Searching crystals that contain molybdenum for a wanted density

Among 11 crystals that contain molybdenum, we look for one whose density comes to 6.387 g/cm³, with a tolerance of 0.100 g/cm³. We compute the density candidate by candidate, using PET-OMat-S+D3(BJ) in UPET. The following table gives the mean atomic mass for each candidate, which is known before the search.

| candidate | structure | mean atomic mass (u) |
|---|---|---|
| Mo3SeS5 | Cm | 58.57 |
| BeMoO4 | F-43m | 28.16 |
| TaMo3Se3S5 | P3m1 | 72.17 |
| MoSeS | C2/m | 68.99 |
| WMo3S8 | P6_3/mmc | 60.68 |
| Mo2SeS3 | P3m1 | 61.18 |
| W3MoS8 | P-6m2 | 75.33 |
| WMoO4 | P-6m2 | 57.30 |
| W3MoTe2S6 | Pm | 91.25 |
| Mo4Te3Se4S | P3m1 | 92.88 |
| W3MoTe2SeS5 | Pm | 95.16 |

To choose the next candidate, I rely on earlier results for crystals that contain molybdenum: those with a higher mean atomic mass mostly have a higher density.

1. For the first candidate, Mo4Te3Se4S, we obtain 7.343 g/cm³.
2. Because the result is too high, we move to a lower mean atomic mass and choose W3MoS8 (75.33 u). Its result is 7.109 g/cm³.
3. This is above the target, so we pick a crystal with a lower mean atomic mass next: TaMo3Se3S5, with a mean atomic mass of 72.17 u. It gives 6.457 g/cm³.

This matches 6.387 g/cm³ within the tolerance, so the search ends here after three runs.